ReMoS4 (single layer): density of states near the Fermi level as controlled by biaxial strain in its plane

The question addressed here is what biaxial strain in its plane gives ReMoS4 (single layer) a density of states near the Fermi level of 0.411 states/eV per atom, to within 0.010 states/eV per atom. Each step is a calculation with LDA, carried out in FLEUR. Geometry relaxation was done separately with r2SCAN, and the resulting structures were used as they stood. The available settings are limited to 0, +1.5, +3 and +4.5 %.

Starting at 0 %, the value obtained is 0.587 states/eV per atom. The first run used a setting at one end of the available range, and its value was too high. Only settings on one side therefore remain, and the next is +3 %, which gives 0.428 states/eV per atom. The last step went in the right direction but not far enough, so the next run is at +4.5 %, further on. It gives 0.380 states/eV per atom. No setting meets the target. The results for the neighbouring settings +3 % and +4.5 % lie either side of 0.411 states/eV per atom, but neither falls within the tolerance. The closer of the two is +3 %, at 0.428 states/eV per atom, and a straight line between them reaches 0.411 states/eV per atom at about +3.5 %.

Each run mentioned above appears in the table that follows, listed in the order in which it was carried out.

| strain (%) | DOS within 0.2 eV of the Fermi level (states/eV per atom) |
|---|---|
| 0 | 0.587 |
| 3 | 0.428 |
| 4.5 | 0.380 |